# Selecting from crystals that contain zinc by formation energy

Which of 9 crystals that contain zinc has a formation energy of -0.836 eV/atom, within 0.020 eV/atom? We calculate the formation energy candidate by candidate with r2SCAN+D4 in the unnamed plane-wave code.

We take the volume per atom of each candidate from earlier calculations and collect it in the table below.

| candidate | volume per atom (Å³) |
|---|---|
| Zn2GaPN4 (I-4) | 10.48 |
| Zn2AlAgS4 (I-42m) | 20.14 |
| Zn2AlAgS3O (Cm) | 17.81 |
| Zn3CdSe4 (I-42m) | 23.28 |
| Zn2Cd2SeS3 (R3m) | 22.95 |
| ZnS (P6_3mc) | 19.35 |
| ZnCd5Te4Se2 (P3m1) | 31.54 |
| ZnTe (zinc blende) | 28.20 |
| Zn2SeS (I-42d) | 20.85 |

Earlier results indicate that, among crystals that contain zinc, the formation energy is mostly higher when the volume per atom is larger. We let this guide the search.

Candidate one is ZnTe, which yields -0.551 eV/atom. Too high. Next comes Zn2SeS, with a smaller volume per atom of 20.85 Å³. We obtain -0.936 eV/atom. A straight line through the last two results puts the target at a volume per atom of about 22.76 Å³. Among the remaining candidates Zn2Cd2SeS3 comes nearest (22.95 Å³), and it gives -0.876 eV/atom. A straight line through the two latest results points to a volume per atom near 24.35 Å³. Of the candidates left, Zn3CdSe4 (23.28 Å³) fits best. It gives -0.607 eV/atom. After four runs, we stop the search. Judging from the results and the rule that guides the search, the wanted crystal has a volume per atom between 22.95 Å³ and 23.28 Å³. No remaining candidate has a volume per atom in this interval. Of the computed crystals, Zn2Cd2SeS3 comes closest, with -0.876 eV/atom.